A target Debye temperature among crystals that contain sulfur

A Debye temperature of 252 K, within 7 K, is sought among 11 crystals that contain sulfur. Candidates are calculated one after another with r2SCAN in VASP 6.6.1. For each candidate, the volume per atom was calculated earlier. These values appear below.

| candidate | volume per atom (Å³) |
|---|---|
| PdSnS (Pca2_1) | 19.622 |
| BaS (rock salt) | 33.563 |
| GaAgHg2Se3S (Cm) | 26.284 |
| Ga2TeSeS (Cc) | 27.520 |
| AlCdPS (R3m) | 22.479 |
| Cs4TeS (R-3m) | 52.505 |
| BeAg2SnS4 (I-42m) | 21.116 |
| Sn4TeSe2S (Pmmm) | 27.555 |
| AlGaAg2S4 (I-42m) | 21.264 |
| Cd2SeS (P3m1) | 27.161 |
| MgS (NiAs type) | 17.585 |

Among crystals that contain sulfur, a larger volume per atom mostly goes with a lower Debye temperature, according to earlier results. The search made use of this.

The search begins with MgS, which gives 547 K. The result is too high. The next crystal, BaS, has a larger volume per atom of 33.563 Å³. It yields 257 K. This is the crystal that was looked for. No further crystals were checked.